The aim was to find the strain along [111] under uniaxial stress that brings the volume per atom of RuS2 (Pa-3) to 14.71 Å³, within a tolerance of 0.02 Å³, on the basis of PBE calculations carried out in VASP. Runs can be carried out only at -4.5, -3, -1.5 and 0 %, with no intermediate settings.

At 0 %, the initial run returns 15.00 Å³. With the current value too high, the choice of the next setting follows from the fact that stretching a crystal usually gives it more volume. Accordingly, −1.5 % is calculated next and yields 14.89 Å³.

The linear estimate based on the last two runs is about −4.0 %, and the closest setting that can be used, −4.5 %, gives 14.70 Å³. Since this is within the tolerance, the search is complete after three runs.